Which of these 11 crystals that contain bismuth has a density of 5.129 g/cm³, within 0.200 g/cm³? We calculate the density with MACE-MPA-0 in MACE, one candidate at a time. For every candidate we already know the mean atomic mass, as the following table shows.

| candidate | structure | mean atomic mass (u) |
|---|---|---|
| Ni2SnBi | P-6m2 | 111.27 |
| TaBiP2O10 | Pm | 43.70 |
| YbBi2ClO4 | P4/mmm | 86.31 |
| LaBiTeO2 | I4mm | 101.50 |
| PdBi | NiAs type | 157.70 |
| Na2Mn2BiAs | P4mm | 73.29 |
| ScBiO3 | R32 | 60.39 |
| BiVO4 | P4/nbm | 53.99 |
| GaNi2Bi | Pmn2_1 | 99.02 |
| TaBi2SbO8 | Cmmm | 70.72 |
| GdBi2BrO4 | P4/mmm | 89.89 |

Earlier results for crystals that contain bismuth suggest a trend: a higher mean atomic mass usually comes with a higher density. The choice of candidates follows this trend.

1. We begin with LaBiTeO2, which gives 7.802 g/cm³.
2. The result is above the target, so the next candidate should have a lower mean atomic mass. We take ScBiO3, whose mean atomic mass is 60.39 u, and get 6.941 g/cm³.
3. Since we are above the target, we move to a lower mean atomic mass. The candidate is TaBiP2O10 (43.70 u), and it gives 5.315 g/cm³.

So this crystal fits the target within the tolerance, and we stop here.